### Searching crystals that contain tin for a given band gap

Which of these 8 crystals that contain tin has a band gap of 1.272 eV? We accept anything within 0.100 eV and check candidates one by one with PBE calculations in CP2K 2026.2.

Here is the mean nearest-neighbour distance for each candidate, known from earlier calculations:

| candidate | structure | mean nearest-neighbour distance (Å) |
|---|---|---|
| PdPtSnBi | P3m1 | 2.801 |
| Sn2PbC3 | P3m1 | 2.228 |
| Si5Ge2Sn5 | Pmm2 | 2.566 |
| Ca2TiSnO6 | I4/m | 2.078 |
| RbKSn2O3 | R-3m | 2.387 |
| ZrSnO4 | C2 | 1.961 |
| HfSiGeSnO8 | Cmm2 | 1.886 |
| HfSiSn2O8 | Cmm2 | 1.928 |

Earlier results for crystals that contain tin show that those with a larger mean nearest-neighbour distance mostly have a smaller band gap, and we use this to guide the choice.

Our first choice is Si5Ge2Sn5, and we get 0.000 eV. This is below the target. The next crystal is Ca2TiSnO6, whose mean nearest-neighbour distance of 2.078 Å is smaller. It gives 2.772 eV. If we draw a straight line through the last two points, the target sits near a mean nearest-neighbour distance of 2.342 Å. The nearest remaining candidate is RbKSn2O3, at 2.387 Å, which gives 1.288 eV. So this crystal is the one we wanted, and we are done.